## Locating a crystal with a given minimum direct gap among crystals that contain sulfur

Here the search runs over 13 crystals that contain sulfur, seeking a minimum direct gap of 0.603 eV within 0.080 eV. We compute one candidate at a time, with PBE+D3(BJ) in Quantum ESPRESSO. The crystal structures had been relaxed beforehand with a different method, PBE.

The candidates and their known mean atomic masses are as follows.

| candidate | structure | mean atomic mass (u) |
|---|---|---|
| MgZnCd2S4 | Pmmm | 55.3 |
| Zn7Se5S2 | R3m | 65.5 |
| Zn4TeS3 | Cm | 60.7 |
| ZnS | zinc blende | 48.7 |
| CdZnS2 | Pmc2_1 | 60.5 |
| ZnBeS2 | P3m1 | 34.6 |
| Be4Se3S | P-43m | 38.1 |
| NaInGeS4 | P6_3 | 48.4 |
| GaInAg2S4 | I-4 | 66.1 |
| CuHgSBr | Pmma | 94.0 |
| Zn5Se2S3 | R3m | 58.1 |
| ZnS | wurtzite | 48.7 |
| Cd5Se2S3 | R3m | 81.6 |

The choice is guided by what earlier results show for crystals that contain sulfur, namely that a higher mean atomic mass mostly comes with a smaller minimum direct gap.

The search begins with CuHgSBr, which gives 0.487 eV. To bring the value up, we pick GaInAg2S4, whose mean atomic mass of 66.1 u is lower. This yields 0.606 eV. That matches 0.603 eV within the tolerance, so this crystal is the one sought, found after two runs.